## Finding a suitable formation energy among crystals that contain bismuth

The aim is to find, among 9 crystals that contain bismuth, a crystal whose formation energy is -1.75 eV/atom to within 0.07 eV/atom. Candidates were calculated one after another using r2SCAN in VASP.

For each candidate, the volume per atom has already been calculated. These values are collected below.

| candidate | structure | volume per atom (Å³) |
|---|---|---|
| Sr6GaBiO2 | P4/mmm | 27.1 |
| KNaNbBiO6 | F-43m | 13.3 |
| Ca4ZnBi | P4mm | 32.5 |
| HoBi | rock salt | 31.7 |
| AlInBi2 | P3m1 | 35.5 |
| NaBiTe2 | P4/mmm | 31.7 |
| LiSn2BiO6 | R3 | 12.6 |
| Cu2AuBi | F-43m | 17.9 |
| K3Au3Bi2 | P-6m2 | 30.1 |

In earlier results for crystals that contain bismuth, crystals with a larger volume per atom have mostly shown a higher formation energy. This observation is used to choose among the candidates.

The value obtained for K3Au3Bi2, the starting candidate, is -0.09 eV/atom. To lower the result, a candidate with a smaller volume per atom is needed. LiSn2BiO6, at 12.6 Å³, gives -1.74 eV/atom. This crystal meets the target within the tolerance and is the one sought.